### Pressure needed for a chosen volume per atom in VAl3 (I4/mmm)

Question: at which pressure does the volume per atom of VAl3 (I4/mmm) reach 13.524 Å³, within 0.050 Å³? We answer this with LDA calculations in VASP. Runs can be done at 0, 3, 6 and 12 GPa and nowhere else. Any answer has to come from one of these settings.

At 0 GPa, the first calculation gives 14.090 Å³. The search stands at a value that is too high. It is known that pressure lowers the volume per atom. Following that, the next setting is 3 GPa. It gives 13.789 Å³. From a linear estimate, the target lies at about 5.6 GPa. We pick 6 GPa, the nearest available setting, and get 13.518 Å³. That is close enough to 13.524 Å³. We stop after three runs.